Our task is to find a crystal. It should have a minimum direct gap of 7.52 eV, within 0.20 eV. The candidates are 12 crystals of two elements, and we calculate them one by one with LDA in Elk. The structures used here were not relaxed with the same method. They were relaxed beforehand with PBEsol.

Here are the candidates with their mean atomic mass. These values are known in advance.

```
candidate     structure  mean atomic mass (u)
NbN              I4_1md                 53.46
PbS           rock salt                119.63
GaAs        zinc blende                 72.32
BeO         zinc blende                 12.51
SrCl2          fluorite                 52.84
GeS                 R3m                 52.34
YP          zinc blende                 59.94
ZrC         zinc blende                 51.62
GeTe                R3m                100.11
K2S        antifluorite                 36.75
TiO2           fluorite                 26.62
Cs2O               R-3m                 93.94
```

Earlier results for crystals of two elements show a trend. Those with a higher mean atomic mass mostly have a smaller minimum direct gap. We use this to guide our choice. The first candidate is YP. Its minimum direct gap comes out as 1.47 eV. The target is higher than this. We move to a crystal with a lower mean atomic mass. That is BeO, at 12.51 u. The result is 7.53 eV. This crystal is the one we wanted. The search ends after two runs.